The question was at which biaxial strain in the (11-20) plane Al3SbAs2 (P3m1) would have a volume per atom of 24.501 Å³, to within 0.090 Å³. Calculations with PBEsol in SIESTA were used to answer it. The only settings at which runs could be carried out were -4.5, -3, -1.5 and 0 %.

A first run was made at 0 %. It gave 25.191 Å³.

At this point the value was too high. From physics, stretching a crystal usually gives it more volume. Following this, -3 % was run next and gave 24.219 Å³.

A linear estimate from the last two runs put the target at about -2.1 %. The closest setting available was -1.5 %, and the run there gave 24.691 Å³.

Although the target of 24.501 Å³ fell between the results of -3 % and -1.5 %, neither of these neighbouring settings came within the tolerance, so the search found no setting. The nearest result was 24.691 Å³, obtained with -1.5 %. Linear interpolation placed the target at roughly -2.1 %.

The table below gives every run that was made, in the order in which it was done.

| strain (%) | volume per atom (Å³) |
|---|---|
| 0 | 25.191 |
| -3 | 24.219 |
| -1.5 | 24.691 |